The aim was a density of 2.35 g/cm³ for C (P6_3/mmc), with a tolerance of 0.01 g/cm³, reached by varying the strain along [11-20] under uniaxial stress. All runs were done in Quantum ESPRESSO at the rev-vdW-DF2 level. Runs were available for -4.5, -3, -1.5 and 0 %, and only for these.

The run at 0 % came first and yielded 2.29 g/cm³. The result up to this point was too low, and stretching a crystal usually lowers its density. The search accordingly moved to -1.5 %, where the value was 2.32 g/cm³. A linear estimate from the last two runs put the target at about -3.0 %. The run was made at -3 %, the closest setting available, and gave 2.35 g/cm³. This lay close enough to 2.35 g/cm³, and the search was ended after three runs.